Search for the biaxial strain in the (100) plane that yields a target mean nearest-neighbour distance in FeNiB2 (I-4m2)

The biaxial strain in the (100) plane at which the mean nearest-neighbour distance of FeNiB2 (I-4m2) reaches 1.9563 Å, within 0.0020 Å, is determined from PBE calculations performed with VASP 6.6.1. The accessible settings were limited to 0, +1.2, +2.4 and +3.6 %, and no intermediate values were considered.

An initial run at +3.6 % yields 1.9880 Å. The value obtained so far was too high. Since stretching a crystal usually moves its atoms apart, the search was moved to +1.2 %, where 1.9692 Å was obtained. The target is estimated at roughly -0.4 % by a straight line through the last two points. The calculation is performed at the nearest available setting, 0 %, giving 1.9570 Å. With this value, the target of 1.9563 Å is reached within the tolerance after three runs, and the search was stopped.